Using rev-vdW-DF2 in CP2K 2026.2, we calculate the minimum direct gap of one candidate at a time, looking among 11 crystals of three elements for one that gives 0.834 eV within 0.100 eV.

Earlier calculations give the volume per atom for every candidate, as shown in the following table.

| candidate | structure | volume per atom (Å³) |
|---|---|---|
| Li2HfF6 | P-31m | 11.106 |
| B3Sb2As | Imm2 | 17.024 |
| InBN2 | I-42d | 9.845 |
| ZnSnS2 | P-6m2 | 27.709 |
| GeSb4Te7 | P-3m1 | 32.915 |
| NaInBr4 | R-3m | 29.687 |
| SrZn2P2 | P-3m1 | 20.733 |
| YGaN2 | R-3m | 12.200 |
| PbSeO3 | P2_1/m | 16.515 |
| Zn2TeS | P-4m2 | 24.568 |
| ZrHfO4 | C2/m | 13.884 |

Earlier results tell us something helpful about crystals of three elements: those with a larger volume per atom mostly have a smaller minimum direct gap. We let this guide the search.

Starting with PbSeO3, we get a minimum direct gap of 2.767 eV.

We are above the target, so we go to Zn2TeS, whose volume per atom of 24.568 Å³ is larger. This gives 0.715 eV.

To bring the value up toward the target, we try SrZn2P2, with a smaller volume per atom of 20.733 Å³. The result is 0.788 eV.

This lies within the tolerance, so the search ends with this crystal.